# Search over thickness of a hydrogen-capped film with (10-10) faces for a chosen band gap of SiGe (wurtzite)

For SiGe (wurtzite) I look for the thickness of a hydrogen-capped film with (10-10) faces that brings the band gap to 0.856 eV, give or take 0.020 eV, using r2SCAN in GPAW. I can only run the calculations at 6.8, 10.1, 13.5 and 16.9 Å.

I start at 10.1 Å, which gives 1.049 eV.

Too high, and the direction is unknown after one run. Second run at 16.9 Å: 0.849 eV. The result matches the target of 0.856 eV closely enough, so I end the search.